Calculations at the r2SCAN level in the unnamed plane-wave code are used here to find at which pressure the lattice parameter c of Ti2SiGe (Pmmm) equals 4.309 Å, within 0.020 Å. We can run the calculations at 0, 5, 10 and 20 GPa, and at no other settings.

Starting at 20 GPa, the calculation gives 4.058 Å.
So far the result is too low. It is known that pressure usually shortens the lattice parameters. Following this, the search moves to 5 GPa and obtains 4.312 Å.
Being within the tolerance, this result concludes the search.
Exactly 4.309 Å would correspond to about 5.18 GPa, interpolated between the runs.